# Pressure needed for the target lattice parameter a of YZn (CsCl type)

Using r2SCAN in GPAW 26.7.0, we search for the pressure at which the lattice parameter a of YZn (CsCl type) equals 3.532 Å within 0.005 Å. The available settings are limited to 0, 2, 4 and 6 GPa.

Starting at 0 GPa gives 3.564 Å.

It is known that pressure usually shortens the lattice parameters. With the value too high, the next setting is 4 GPa, and it gives 3.500 Å.

A linear estimate from the last two runs puts the target near 2.0 GPa. We run at 2 GPa, the closest available setting, and get 3.530 Å.

This is within tolerance of the target, so the search ends.

The runs described above are collected below in the order they were carried out.

\begin{tabular}{lr}
\hline
pressure (GPa) & a (Å) \\
\hline
0 & 3.564 \\
4 & 3.500 \\
2 & 3.530 \\
\hline
\end{tabular}